We seek the pressure at which the density of CsGaSeO (Pmm2) reaches 5.06 g/cm³ within 0.02 g/cm³, using calculations with PBEsol in VASP 6.6.1. Computations were restricted to 0, 1, 2 and 4 GPa.

A first run at 0 GPa gives 4.95 g/cm³.

The current value is too low, and pressure raises the density. Accordingly, 1 GPa is tried next and yields 5.06 g/cm³.

The result matches the target of 5.06 g/cm³ within tolerance, and no further runs are needed.